Reaching a target mean nearest-neighbour distance in VSnS4 (Cmmm) by adjusting the pressure

For VSnS4 (Cmmm), the aim is a mean nearest-neighbour distance of 2.374 Å, within 0.001 Å. The pressure is varied, and each setting is calculated with PBEsol in GPAW 26.7.0. Calculations are available only at 0, 0.5, 1, 1.5 and 2 GPa.

The first setting tried is 0 GPa. It gives 2.378 Å.

Because pressure usually brings the atoms closer together, the search can respond to a value that is too high in a definite way. It continues with 1 GPa. That run gives 2.369 Å.

The last two runs define a straight line that meets the target at roughly 0.44 GPa. The setting 0.5 GPa lies closest to this. It gives 2.374 Å.

With this value the target is reached within the tolerance. The search is complete.

For reference, the runs are listed below. The order follows the sequence of the calculations.

| pressure (GPa) | mean nearest-neighbour distance (Å) |
|---|---|
| 0 | 2.378 |
| 1 | 2.369 |
| 0.5 | 2.374 |